### Selecting a crystal from crystals that contain magnesium by its formation energy

This section asks which of 13 crystals that contain magnesium reaches a formation energy of -0.694 eV/atom, to within 0.060 eV/atom. Candidates are calculated one by one with AM05 in Quantum ESPRESSO 7.5. The table below lists the volume per atom for each candidate. The values come from earlier calculations.

| candidate | volume per atom (Å³) |
|---|---|
| MgZnS2 (P3m1) | 20.97 |
| MgHgTe2 (I-42d) | 34.51 |
| MgHgS2 (P3m1) | 24.23 |
| MgHf3N4 (Pm-3m) | 11.11 |
| KMgF3 (cubic perovskite) | 13.03 |
| LiMgOs2O6 (R32) | 10.09 |
| MgZn2BeTe4 (P3m1) | 27.99 |
| MgCdS2 (P3m1) | 23.92 |
| MgHgTeSe (R3m) | 30.93 |
| Mg4TeSe3 (Pm-3m) | 21.81 |
| MgZnO2 (R-3m) | 9.58 |
| LaMg2 (cubic Laves) | 27.52 |
| MgBeCd2Te4 (P3m1) | 31.42 |

Earlier results for crystals that contain magnesium point to a relation between volume per atom and formation energy. A larger volume per atom mostly comes with a higher formation energy. The search is guided by this relation.

Beginning with MgZnS2, the calculated formation energy is -1.022 eV/atom. A result that is too low calls for a larger volume per atom. The candidate MgHgS2 has 24.23 Å³. It yields -0.723 eV/atom. This crystal is therefore the one that was sought.